Search among films with (100) faces for a given maximum atomic spin moment

Goal: a maximum atomic spin moment of 3.92 μB, within 0.10 μB, among 14 films with (100) faces. One candidate per run, calculated with AM05 in SIESTA 5.4.2. The structures were relaxed beforehand with PBEsol.

From earlier calculations, the candidates have the following values of density of states near the Fermi level:

```
candidate,crystal structure,film,DOS within 0.2 eV of the Fermi level (states/eV per atom)
RbMnTe2(100),I-4m2,4.3 Å,0.30
NbMnO4(100),I-4m2,5.8 Å,0.14
AlCoRh2(100),–,"8 Å, Al at the surface",1.15
CoCu(100),C2/m,8.1 Å,0.96
Nb2MnCrP2(100),Pmn2_1,7.0 Å,0.91
CoRh2Ru(100),–,"8 Å, Ru at the surface",1.55
LaFeGe3(100),I4mm,8.6 Å,0.69
FeP(100),Pnma,10.2 Å,0.78
NbCrO4(100),I-4m2,5.8 Å,0.27
CoRh(100),–,"8 Å, Co at the surface",1.50
Fe3Ni2(100),C2/m,5.7 Å,1.12
Fe4Ni(100),C2/m,5.7 Å,1.09
CoNiRh2(100),–,"8 Å, Ni at the surface",1.59
LaMnSi(100),P4/nmm,10.0 Å,0.81
```

Among films with (100) faces, earlier results show that a higher density of states near the Fermi level mostly goes with a smaller maximum atomic spin moment. This guides the choice of candidates.

Starting with LaMnSi(100), the result is 2.00 μB. This is too low, so the next candidate has a lower density of states near the Fermi level: NbMnO4(100), with 0.14 states/eV per atom. It gives 3.97 μB. With this crystal the target 3.92 μB is met, and the search ends after two runs.